Target: an electron affinity of 5.70 eV, within 0.08 eV. Candidates: 8 single layers. Method: revPBE in GPAW 26.7.0, one candidate at a time. The crystal structures were relaxed with PBE+D3(BJ) before these calculations. Below is the band gap for each candidate. These values come from earlier calculations.

\begin{tabular}{lr}
\hline
candidate & band gap (eV) \\
\hline
HfTiN2Cl2 & 1.1 \\
Hf2TiSnS8 & 0.6 \\
ZrHf3S8 & 1.2 \\
ZrSnS4 & 0.2 \\
WMoSe4 & 1.5 \\
WSe2 & 1.7 \\
ZrSeS & 0.8 \\
MoS2 & 1.8 \\
\hline
\end{tabular}

Earlier results for single layers show that those with a larger band gap mostly have a smaller electron affinity. This guides the choice.

First candidate: WSe2. Result: 3.31 eV. The result is below the target. Next is Hf2TiSnS8, whose band gap is smaller, at 0.6 eV. It gives 5.64 eV. This is the crystal the search looked for.